The biaxial strain in the (11-20) plane is sought at which NbVN2 (P-6m2) has a Fermi velocity of 2.98 ×10⁵ m/s (tolerance 0.01 ×10⁵ m/s). Runs are done with PBE in VASP. Runs can only be made at the following settings: 0, +1, +2 and +3 %.

The initial calculation is made at 0 % and returns 3.17 ×10⁵ m/s. With +1 %, the next run gives 3.06 ×10⁵ m/s. This follows from the first run, which used the outermost setting and returned a value that was too high, so only one side of the range was left to search.

The last two runs, joined by a straight line, point to roughly +1.7 %. Run at +2 %: 2.97 ×10⁵ m/s. This agrees with the target within tolerance, which ends the search.